This search looked for the strain along [0001] under uniaxial stress at which Fe2S3 (R-3c) had a transverse strain of 0.4 %, within 0.1 %. All runs used PBEsol in VASP 6.6.1. Only the settings -3, -1.5, +1.5 and +3 % were accessible to the calculations.

At +1.5 %, the first calculation gave -0.4 %. The result was too low, and it is known that a crystal that is stretched in one direction usually shrinks across it. The search therefore moved to -3 %, which gave 0.8 %.

From the last two runs, a linear estimate placed the target near -1.5 %. We used the closest available setting, -1.5 %, and obtained 0.4 %. That result was close enough to 0.4 %, so the search stopped after three runs.